## Finding a crystal with a given minimum direct gap among crystals that contain gallium

I wanted to find which of 12 crystals that contain gallium has a minimum direct gap of 0.805 eV, within 0.090 eV, calculating the minimum direct gap for one candidate at a time with optB88-vdW in SIESTA 5.4.2. Before these calculations, I relaxed all structures with PBEsol. For every candidate, the mean atomic mass was known beforehand. It is listed below.

| candidate | mean atomic mass (u) |
|---|---|
| YAlGaN3 (I4mm) | 38 |
| AlGa4N5 (R-3m) | 38 |
| Sr6GaP5 (P6_3/mcm) | 63 |
| GaP (wurtzite) | 50 |
| Al2GaN3 (P3m1) | 28 |
| AlGaO3 (Cm) | 29 |
| Ga2O3 (C2/m) | 37 |
| Al3GaIn2P6 (P-4m2) | 47 |
| AlGaIn2O6 (R3) | 42 |
| Ga3As2P (P3m1) | 65 |
| Al3GaIn2N6 (Cm) | 39 |
| GaIn2P3 (P3m1) | 65 |

To choose among the candidates, I rely on earlier results for crystals that contain gallium, which show that those with a higher mean atomic mass mostly have a smaller minimum direct gap.

I started with Al3GaIn2P6 and obtained 1.674 eV.

To bring the value down, I picked Sr6GaP5, with a higher mean atomic mass (63 u), and got 1.216 eV.

Since the value exceeds the target, I took Ga3As2P, whose mean atomic mass is higher at 65 u. The result was 0.788 eV.

With this result inside the tolerance, I have found the crystal, after three runs.